## Which of the sheets that contain sulfur reaches the wanted electron affinity?

Which of 9 sheets that contain sulfur has an electron affinity of 5.657 eV, within 0.040 eV? We calculate the electron affinity one candidate at a time with PBE in CP2K. A relaxation with PBE+D3(BJ) provides the crystal structures for these calculations.

For each candidate, the band gap is already known from earlier calculations:

| candidate | form | band gap (eV) |
|---|---|---|
| Hf3TiS8 | single layer | 0.73 |
| HfS2 | 3 layers | 1.23 |
| Sb2S3 | 2 layers | 1.18 |
| WS3 | 2 layers | 1.08 |
| PtS2 | parallel, S over S | 1.36 |
| ZrHfS4 | 2 layers | 1.06 |
| PtSn2Se4S2 | single layer | 1.07 |
| Hf2TiSnS8 | single layer | 0.67 |
| HfPt2S6 | 2 layers | 1.00 |

Earlier results for sheets that contain sulfur show that those with a larger band gap mostly have a smaller electron affinity, and this guides the choice.

1. First we calculate HfS2 and obtain 5.304 eV.
2. To bring the value up, we take WS3, a crystal with a smaller band gap of 1.08 eV. The result is 4.761 eV.
3. WS3 does not follow the rule of thumb: its result moves away from the target. Other factors besides band gap play a part, and we keep searching. We are below the target and move to a smaller band gap: Hf3TiS8, at 0.73 eV, yields 5.643 eV.

This is the crystal in question, and the search ends after three runs.